We have 13 crystals of three elements, and we want the one whose density comes to 13.75 g/cm³, give or take 0.20 g/cm³. Each candidate gets its own PET-OMAD-S calculation in UPET 0.3.1.

Here is the mean atomic mass of each candidate, known before the search starts.

```
candidate	mean atomic mass (u)
Zn2Cd3Pt3 (Pmm2)	131.65
Y4SeS3 (Pm-3m)	66.35
TaAgO3 (cubic perovskite)	67.36
ScGa3O6 (Cm)	35.01
In2CN (R-3m)	63.91
BeHgS2 (P4/mmm)	68.43
Al3CoNi2 (P4/mmm)	42.88
Al8Ru3Os (Immm)	59.11
ScIn2N3 (P-3m1)	52.77
Al2AsN (Cm)	35.72
TaNbO5 (P2/m)	50.55
AgAuS (Pnma)	112.30
LaCu2Sn2 (P4/nmm)	100.68
```

To choose the next candidate, we lean on earlier results for crystals of three elements, which show that those with a higher mean atomic mass mostly have a higher density.

The first candidate is Al2AsN, which gives 3.84 g/cm³. With the value below the target, Zn2Cd3Pt3 is tried next for its higher mean atomic mass of 131.65 u. The result is 13.61 g/cm³. This is the crystal we were looking for, so the search ends here.